### A target band gap among crystals that contain selenium

There are 13 crystals that contain selenium to choose from. We want one whose band gap is 0.520 eV, within 0.100 eV, and we calculate one candidate at a time with G0W0@PBE in VASP 6.6.1. Before these calculations, each structure had been relaxed with PBEsol. The table below gives the mean atomic mass of each candidate, which is known in advance.

| candidate | structure | mean atomic mass (u) |
|---|---|---|
| ZnCdSeS | P3m1 | 72.21 |
| NaSbTeSe | P3m1 | 87.83 |
| Rb2Se | antifluorite | 83.30 |
| MgHgTeSe | R3m | 107.87 |
| Be4Se3S | P-43m | 38.13 |
| BaTeSe | Fmmm | 114.63 |
| ZnCdSe2 | P-4m2 | 83.93 |
| BaSe | rock salt | 108.15 |
| Tl3AsSe2S | Cm | 125.44 |
| Mg2ScSe3F | P-6m2 | 49.93 |
| Mg3HgSe4 | P-43m | 73.67 |
| MgPbTeSe | R3m | 109.52 |
| Al2GaInSe6 | Pm | 71.23 |

Earlier results for crystals that contain selenium show that those with a higher mean atomic mass mostly have a smaller band gap. We use this to guide the choice.

We begin with ZnCdSeS. Its band gap comes out as 1.535 eV. We are above the target, so the next crystal should have a higher mean atomic mass. NaSbTeSe fits, with 87.83 u, and gives 0.585 eV. This is within the tolerance of the target, so this crystal is the one we were looking for.